Which of these 8 crystals that contain yttrium comes to a band gap of 0.8 eV, within 0.2 eV? Each is calculated in turn with PBE using VASP.

Each candidate's mean atomic mass is already available, as listed here.

```
candidate   structure  mean atomic mass (u)
YRu2P2         I4/mmm                    71
YSc2In2N5          Cm                    48
YInAs2N4        P-4m2                    51
YAl2GaO6           R3                    31
BaCaYPO6        F-43m                    39
Y2AlN3           Immm                    41
Y2Sc3Al3N8         Cm                    32
YZr2Al3Ni3       Ima2                    59
```

For crystals that contain yttrium, previous calculations show a trend: as the mean atomic mass rises, the band gap mostly falls. A higher mean atomic mass therefore suggests a smaller band gap.

The first candidate is YZr2Al3Ni3, with a band gap of 0.0 eV. The result is below the target. We turn to YInAs2N4, whose mean atomic mass is lower at 51 u, and obtain 0.0 eV. Too low. The next candidate should have a lower mean atomic mass, so we take Y2AlN3 (41 u). Its result is 0.7 eV. This crystal is therefore the one sought, and the search ends after three runs.